The question here is at which share of Ga replaced by Al the mean nearest-neighbour distance of Ga8As7P (Cm) comes to 2.4594 Å, to within 0.0002 Å. Calculations with PBE in CP2K are used to find it. For this question, results are available only for 0, 25, 62.5, 75 and 100 %.

A first run at 25 % gives a value of 2.4634 Å. The result exceeds the target, and we do not yet know which way to go. So we try 0 %, where the value is 2.4686 Å. If we draw a straight line through the last two results, it meets the target near 44 %. We therefore run at 62.5 %, the closest available setting, and obtain 2.4607 Å. A straight line through the last two runs reaches the target at about 73 %. The nearest setting available is 75 %, which gives 2.4599 Å. We moved in the right direction but did not go far enough. The next run is at 100 %, further on, and gives 2.4594 Å. The result is within the tolerance of the target value, so no further runs are needed. In total the search took five runs.